For AlGa3In2P6 (Cm), the strain along [010] under uniaxial stress is changed until the uniaxial stress comes to 1.5 GPa, within 0.3 GPa. Method: PET-OMAD-S. Program: UPET 0.3.1. Runs are available only at -3, -1.5, +1.5 and +3 %.

First run: +3 %, giving 2.9 GPa. Current value: too high. It is known that more stretching needs more tensile stress. That points to +1.5 %, which gives 1.5 GPa. This meets the target of 1.5 GPa. No further runs.